## Which of the crystals of four elements has the wanted mean nearest-neighbour distance

Our goal is a mean nearest-neighbour distance of 2.7784 Å, within 0.0300 Å, among 10 crystals of four elements. We run PET-OMat-S in UPET on one candidate at a time. Before starting, here is the mean atomic mass of every candidate, taken as known.

| candidate | structure | mean atomic mass (u) |
|---|---|---|
| Mn2GaAg4Pb | R-3m | 102.28 |
| HfPbSO2 | P4/mmm | 89.95 |
| Hf2TiVO8 | P-1 | 48.65 |
| LaCeRu2Sn2 | P-6m2 | 119.76 |
| TiAl2CoPt2 | Amm2 | 91.82 |
| Pb5Te2Se2S | R3m | 148.12 |
| TiTaWC3 | C2/c | 74.78 |
| SrAg2SnS4 | C2/m | 68.79 |
| Al3Ga2As3P2 | Imm2 | 50.71 |
| ScGe2SbTe5 | Cm | 105.55 |

For crystals of four elements, earlier results suggest that the mean atomic mass and the mean nearest-neighbour distance rise together: a higher mean atomic mass mostly means a larger mean nearest-neighbour distance. The choice of candidate follows this rule. For Hf2TiVO8, the first crystal we try, the result is 1.9878 Å. The value is below the target, so we go to a higher mean atomic mass. LaCeRu2Sn2, with 119.76 u, gives 2.8896 Å. A linear estimate from the last two results points to a mean atomic mass of roughly 110.99 u. The closest candidate left is ScGe2SbTe5, at 105.55 u, which gives 2.8163 Å. Drawing a straight line through the last two points, we expect the target near a mean atomic mass of 98.20 u. We pick Mn2GaAg4Pb (102.28 u), the nearest remaining, and get 2.7594 Å. With this result, the crystal we were after has been found.